### Finding the strain along [001] under uniaxial stress that gives Ba3HfTi2O9 (Amm2) a target density

The goal is the strain along [001] under uniaxial stress that brings the density of Ba3HfTi2O9 (Amm2) to 6.58 g/cm³, within 0.01 g/cm³. We calculate with MACE-MPA-0 in MACE 0.3.16. The data set contains runs at -1, 0, +1 and +2 % only.

At 0 %, the first calculation yields 6.63 g/cm³. The value so far is too high. Since stretching a crystal usually lowers its density, the search moves to +2 %, which gives 6.53 g/cm³. Drawing a straight line through the last two results, we expect the target at about +1.0 %. The run at +1 %, the nearest option, yields 6.58 g/cm³. The target, 6.58 g/cm³, is reached within the tolerance, and the search stops.

The following table records all runs from this section in the order they ran.

```
strain (%)  density (g/cm³)
0                      6.63
2                      6.53
1                      6.58
```